The task is to find the biaxial strain in the (0001) plane at which BaHgO2 (R-3m) has a volume per atom of 23.914 Å³, to within 0.030 Å³, using calculations with r2SCAN in GPAW. The set of possible settings is fixed: runs can be made at -1.5, -1, -0.5 and 0 %, but not at any other value.

The first calculation, at -0.5 %, yields 23.981 Å³. Our current result is too high, and we know that stretching a crystal usually gives it more volume. This tells us which side of the range to search, and the next run, with -1 %, gives 23.816 Å³. The search ends without a match. The neighbouring settings -1 % and -0.5 % give results on either side of the target of 23.914 Å³, but neither falls within the tolerance. The closer of the two is -0.5 %, with 23.981 Å³, and a straight line between the two results would reach the target at about -0.70 %.